At which shear strain between [100] and [001] does the mean nearest-neighbour distance of In6SbAs2P3 (P-4m2) reach 2.6341 Å, within 0.0008 Å? You answer this with SevenNet-l3i5 calculations in SevenNet. For this task, you pick your runs from 0, +1.5, +3 and +4.5 % and from nothing else.

You start at +4.5 % and obtain 2.6231 Å. The first value is too low, and the setting behind it already lies at the edge of the range. The remaining candidates all lie on one side, and +3 % comes next. It yields 2.6287 Å. Drawing a straight line through the last two results puts the target near +1.6 %. The run at +1.5 %, the nearest setting, gives 2.6341 Å. With this result the search is complete.